### Locating the biaxial strain in the (10-10) plane at which TeO3 (R-3c) reached the desired minimum direct gap

The search concerned TeO3 (R-3c): at which biaxial strain in the (10-10) plane would its minimum direct gap be 1.59 eV, within 0.02 eV? It was carried out with rMS-RPBEl in VASP. Only the settings -1.6, -0.8, 0, +0.8 and +1.6 % were open to calculation.

The value obtained in the first run, at 0 %, was 1.41 eV. As the result lay below the target and the direction was not yet known, a second run was made at -0.8 %. This gave 1.50 eV. A straight line through the two most recent runs met the target at roughly -1.60 %. Since -1.6 % was the nearest available setting, it was taken next. It gave 1.59 eV. Since the value was within the tolerance, the search concluded, having required three runs in all.